Finding the shear strain between [001] and [110] at which CaF2 (fluorite) has the desired mean nearest-neighbour distance

For CaF2 (fluorite), the shear strain between [001] and [110] is sought at which the mean nearest-neighbour distance equals 2.31 Å to within 0.01 Å. The calculations use PBEsol in Quantum ESPRESSO. The runs are restricted to the settings 0, +2.25, +4.5 and +6.75 %. Intermediate values cannot be computed.

A first run is made at +6.75 %. It gives 2.29 Å.

The first value, obtained at the extreme setting, falls short of the target. Only one side is left open, and the next run, with +2.25 %, gives 2.33 Å.

By a linear estimate from the last two runs, the target lies near +4.5 %. The closest available setting, +4.5 %, gives 2.31 Å.

Since this is within the tolerance, the search is closed, having taken three runs in total.